Selection of crystals of space group C2 with a given band gap

This section looks for a band gap of 1.40 eV, to within 0.20 eV, among 11 crystals of space group C2. The band gap of each candidate is computed separately with r2SCAN in VASP. The structures used here had been relaxed with PBEsol in a previous step. The following table lists the mean atomic mass of each candidate, which is already available.

| candidate | mean atomic mass (u) |
|---|---|
| AlGa3Ag4Te4Se4 | 93.4 |
| TiSi2O6 | 22.2 |
| TiNbSi2Ge2 | 57.0 |
| In2AgAuSn6 | 124.7 |
| Y2ScAl2GaN6 | 35.9 |
| Hf2SiGeO8 | 48.8 |
| TiVSi2Ge2 | 50.0 |
| MgZn3Ge4O12 | 35.1 |
| Al2Ga2SbAs3 | 67.5 |
| LiZnPTe2Se2 | 73.8 |
| TiTaSi2Ge2 | 71.7 |

The choice is guided by earlier results for crystals of space group C2, in which a higher mean atomic mass mostly coincides with a smaller band gap.

1. Starting with TiSi2O6, the result is 4.76 eV.
2. Being above the target, this calls for a higher mean atomic mass. LiZnPTe2Se2, at 73.8 u, gives 1.14 eV.
3. A straight line through the last two results puts the target at a mean atomic mass of about 70.1 u. Of the remaining candidates, TiTaSi2Ge2 comes nearest (71.7 u) and gives 0.00 eV.
4. Against the rule of thumb, the value for TiTaSi2Ge2 departs from the target. The mean atomic mass is therefore only a partial guide, and the search continues. Being below the target, this calls for a lower mean atomic mass. TiVSi2Ge2, at 50.0 u, gives 0.00 eV.
5. This lies below the target. With its lower mean atomic mass of 35.9 u, Y2ScAl2GaN6 is calculated next and gives 1.54 eV.

This result lies within the tolerance, so this crystal is the one looked for.